The question is which of 12 crystals that contain scandium has a Young's modulus of 46 GPa, to within 10 GPa. The Young's modulus is calculated for one candidate at a time with UPET at the PET-MAD-S 1.6 level. Previous calculations provide the mean nearest-neighbour distance for all of the candidates. These values are given below.

```
candidate           mean nearest-neighbour distance (Å)
ScAlGaInS6 (Cm)                                   2.367
Sc4CN3 (Pm-3m)                                    2.262
ScZn2Te3H (P-6m2)                                 2.675
CuScO2 (P6_3/mmc)                                 1.896
Sc2TaVAl2As2 (Pm)                                 2.591
La3ScC (Pm-3m)                                    2.856
YScIn2N4 (R-3m)                                   2.318
YSc2InN4 (P4mm)                                   2.231
ScVMo2 (P2/m)                                     2.689
ScVN2 (R-3m)                                      2.112
ScNbB2 (Pmn2_1)                                   2.131
Sc2Zr2Al3 (P6/mmm)                                2.824
```

Earlier results for crystals that contain scandium show that those with a larger mean nearest-neighbour distance mostly have a lower Young's modulus, and this guides the choice of candidate.

The calculation for YSc2InN4, the first candidate, yields 290 GPa. Being too high, the result points towards a larger mean nearest-neighbour distance. The choice falls on Sc2Zr2Al3 (2.824 Å), which gives 136 GPa. The value lies above the target, and La3ScC, whose mean nearest-neighbour distance of 2.856 Å is larger, is tried next. The result is 50 GPa. This is the crystal that was sought, and the search ends after three runs.